The task is to find which of 9 crystals of space group Cmmm that contain tungsten has a Debye temperature of 375.8 K, within 10.0 K. The Debye temperature is calculated for one candidate at a time with r2SCAN in VASP 6.6.1.

The candidates and their volume per atom, as obtained in earlier calculations, are as follows.

| candidate | volume per atom (Å³) |
|---|---|
| AlW | 15.2 |
| NbW | 16.8 |
| WMo | 15.8 |
| NbAl6W | 15.2 |
| LuWO4 | 12.6 |
| HfW | 18.2 |
| RuWO4 | 10.9 |
| ScWO4 | 11.7 |
| TaW | 16.8 |

Previous results for crystals of space group Cmmm that contain tungsten point to an opposing tendency, namely that a larger volume per atom mostly accompanies a lower Debye temperature. This informs the choice.

Starting with LuWO4, the result was 430.5 K. The value lies above the target. The next calculation was for AlW, which has a larger volume per atom (15.2 Å³), and the result was 376.0 K. This identifies the crystal in question, and no further candidates were examined.